r2SCAN calculations in GPAW 26.7.0 are used to find, among 12 crystals of space group P6_3/mmc that contain carbon, one with a formation energy of -0.759 eV/atom. A result within 0.010 eV/atom counts as a match. Candidates are calculated one by one. Earlier calculations give the volume per atom of each candidate. They are listed below.

```
candidate  volume per atom (Å³)
Nb2PC                    13.634
V2AlC                    11.905
HfV4C3                   11.245
Zr4Al3C6                 12.336
Hf2InC                   17.616
Zr2CS                    15.467
V2AsC                    11.861
Zr2SnC                   18.020
Zr3C2                    15.813
Zr2AlC                   17.343
Hf2TlC                   17.768
Hf3Al3C5                 11.913
```

For crystals of space group P6_3/mmc that contain carbon, the formation energy mostly falls as the volume per atom rises. Earlier results show this. The choice of the next candidate follows it.

First candidate: Zr2SnC, with a formation energy of -0.919 eV/atom. The value falls short. Moving to a smaller volume per atom, the next candidate is Zr3C2 (15.813 Å³). It gives -0.883 eV/atom. This is too low. A crystal with a smaller volume per atom is next: Zr2CS, with 15.467 Å³. It gives -1.606 eV/atom. The run for Zr2CS went the wrong way. The volume per atom evidently does not settle the outcome by itself. Since the result falls short of the target, the next candidate has a smaller volume per atom. We take HfV4C3 (11.245 Å³) and find -0.480 eV/atom. A straight line through the last two results puts the target at a volume per atom of about 12.291 Å³. Of the candidates left, Zr4Al3C6 comes nearest, with 12.336 Å³. It gives -0.795 eV/atom. Linear estimate from the last two results: volume per atom of about 12.211 Å³. Nearest remaining candidate: Hf3Al3C5, at 11.913 Å³. Result: -0.757 eV/atom. This crystal is the match. The search took six runs.